# Finding a wanted mean nearest-neighbour distance among crystals of three elements

The task is to find, among 9 crystals of three elements, a crystal with a mean nearest-neighbour distance of 2.534 Å, within 0.030 Å. Each candidate is calculated in turn with TM in VASP 6.6.1.

The candidates and their mean atomic mass, which is known in advance, are as follows.

| candidate | structure | mean atomic mass (u) |
|---|---|---|
| SrTiO3 | cubic perovskite | 36.7 |
| SrRuO3 | cubic perovskite | 47.3 |
| MgSiO3 | Cmcm | 20.1 |
| ScVO4 | Cmcm | 26.6 |
| WSiGe | F222 | 94.9 |
| NiPdO2 | R-3m | 49.3 |
| MgZrN2 | R-3m | 35.9 |
| Ta3NbO10 | Cm | 56.8 |
| LaNbSe4 | I4_1/a | 91.3 |

For crystals of three elements, earlier results suggest a simple guide: a higher mean atomic mass usually comes with a larger mean nearest-neighbour distance.

The search begins with Ta3NbO10, which gives 1.936 Å.

Too low. We move to WSiGe, whose mean atomic mass is higher at 94.9 u, and get 2.617 Å.

Drawing a straight line through the two latest results suggests a mean atomic mass of about 90.3 u. The closest remaining candidate is LaNbSe4 (91.3 u), which gives 2.524 Å.

This crystal is the one we were looking for, and the search stops here.